# Search over the strain along the line at right angles to a shortest lattice vector under uniaxial stress for a desired electron affinity of BiSb5Se9 (single layer)

Which strain along the line at right angles to a shortest lattice vector under uniaxial stress gives BiSb5Se9 (single layer) an electron affinity of 4.954 eV, within 0.007 eV? To find out, we ran PBEsol calculations in VASP at several settings. Only the settings 0, +0.8, +1.6 and +2.4 % were available for the runs.

The first run, at +2.4 %, gives 5.104 eV.

Since the value from the first run is too high and that run already used the end of the range, every remaining candidate lies on one side. The next candidate, +0.8 %, gives 5.004 eV.

From a straight line through the latest two values, the target falls at roughly 0.00 %. Running the nearest setting, 0 %, gives 4.957 eV.

This is within the tolerance of the target, so the search ends here.